# Finding the biaxial strain in the (0001) plane at which Sc3GaO6 (R3) reaches a target volume per atom

At what biaxial strain in the (0001) plane does Sc3GaO6 (R3) reach a volume per atom of 11.314 Å³, within 0.020 Å³? Calculations with PET-OMAD-S in UPET 0.3.1 can answer that, as follows. Only the following settings can be run: -2, -1, 0, +1 and +2 %.

At -1 % the result is 10.944 Å³.

Here it helps to recall that stretching a crystal usually gives it more volume. The value is currently too low, so the next run uses 0 % and gives 11.059 Å³.

A linear estimate based on the last two runs suggests +2.2 %. The closest setting is +2 %, and the calculation there gives 11.307 Å³.

That falls within the tolerance around the target, which ends the search.

Below is a summary of the runs discussed so far, listed in the order they were done.

| strain (%) | volume per atom (Å³) |
|---|---|
| -1 | 10.944 |
| 0 | 11.059 |
| 2 | 11.307 |